The aim was to find the biaxial strain in the (0001) plane at which the volume per atom of Zr (hcp) reached 23.253 Å³, within 0.020 Å³. Each run was a CHGNet 0.3.0 calculation in the chgnet package. No runs were possible at settings other than -1, 0, +1 and +2 %.

The first run, at 0 %, gave 23.453 Å³. The value so far was too high. Since stretching a crystal usually gives it more volume, the next run used -1 %, which gave 23.249 Å³. Since this lay within the tolerance, the search was complete.